## CsCdI2Br (Pmmm): the strain along [010] under uniaxial stress that gives the wanted maximum zone-centre phonon frequency without LO shift

For CsCdI2Br (Pmmm), the strain along [010] under uniaxial stress giving a maximum zone-centre phonon frequency without LO shift of 123.64 cm⁻¹ (within 2.00 cm⁻¹) is determined by a series of PET-MAD-S 1.6 runs in UPET. No settings other than -1.2, 0, +1.2 and +2.4 % were considered in the runs.

A first run at −1.2 % gives 165.82 cm⁻¹.
A value that is too high was obtained in the first run, which used the extreme setting. Only one side is therefore left, and 0 % is run next, giving 149.86 cm⁻¹.
From the last two runs, a straight line suggests about +2.0 %. The closest setting available is +2.4 %, which yields 123.72 cm⁻¹.
This result lies within the tolerance, so no further runs are made.

The runs are summarised in the following table, in the order in which they were carried out.

| strain (%) | max. phonon at Γ, no LO shift (cm⁻¹) |
|---|---|
| −1.2 | 165.82 |
| 0 | 149.86 |
| 2.4 | 123.72 |